Which of 13 crystals of space group Pm-3 has a lattice parameter a of 4.8891 Å, within 0.0300 Å? The lattice parameter a is calculated for one candidate at a time with PET-OMat-S in UPET.

For each candidate, the mean atomic mass is already known:

| candidate | mean atomic mass (u) |
|---|---|
| TiAlMo6 | 81.3 |
| Lu6CdAu | 169.9 |
| Nb6AlPt | 97.4 |
| V6AlSb | 56.8 |
| Nb6InSn | 98.9 |
| Hf6AlSn | 152.1 |
| Nb6AlSn | 87.9 |
| CuPtW6 | 170.2 |
| CoNiMo6 | 86.7 |
| Nb6InCd | 98.1 |
| Nb6GaSn | 93.2 |
| Nb6AlGa | 81.8 |
| Ta6AlGa | 147.8 |

Among crystals of space group Pm-3, a higher mean atomic mass has mostly gone with a larger lattice parameter a in earlier results, and the search uses this as a guide. Starting with CuPtW6, the lattice parameter a comes out at 5.0013 Å. Since the value is too high, the search turns to a lower mean atomic mass, choosing Hf6AlSn (152.1 u). It gives 5.5381 Å. The result for Hf6AlSn moved away from the target, against the rule of thumb, so the mean atomic mass is not all that counts. The search continues. To bring the value down, a crystal with a lower mean atomic mass is chosen: V6AlSb, at 56.8 u. It gives 4.8828 Å. Since the value is within the tolerance, this crystal is the answer, and no further crystals need to be checked.